Which biaxial strain in the (100) plane gives WSi2 (I4/mmm) a density of 10.022 g/cm³, to within 0.010 g/cm³? Runs with PBEsol in Quantum ESPRESSO settle the question. For this task, you pick your runs from -1.5, -1, -0.5 and 0 % and from nothing else.

You start at 0 % and obtain 9.950 g/cm³. The current value is too low. From physics we know that stretching a crystal usually lowers its density, so -0.5 % is the sensible next choice. It yields 10.024 g/cm³. This lies within the tolerance, so the search stops.